Which of 8 crystals of space group P-6m2 has an effective hole mass of 0.31 mₑ, within 0.01 mₑ? To find out, the effective hole mass is calculated with PBEsol in VASP 6.6.1 for one candidate at a time. Values of the minimum direct gap, known from earlier calculations, are available for all candidates and are gathered below.

```
candidate	minimum direct gap (eV)
YAlN2	0.4
KZnSb	0.6
KZnP	0.9
KZnAs	0.4
Na3BrCl2	3.8
Y2Se2S	1.6
Pb6SeS5	1.2
Sc5GaN6	1.5
```

For crystals of space group P-6m2, earlier results link a larger minimum direct gap to a larger effective hole mass in most cases. The choice of the next candidate follows this rule.

1. The first candidate is Pb6SeS5, whose effective hole mass comes out at 0.26 mₑ.
2. Below the target as it is, this result calls for a crystal with a larger minimum direct gap. The choice falls on Sc5GaN6, with 1.5 eV, which gives 0.31 mₑ.

With this result inside the tolerance, the search among the crystals stops here.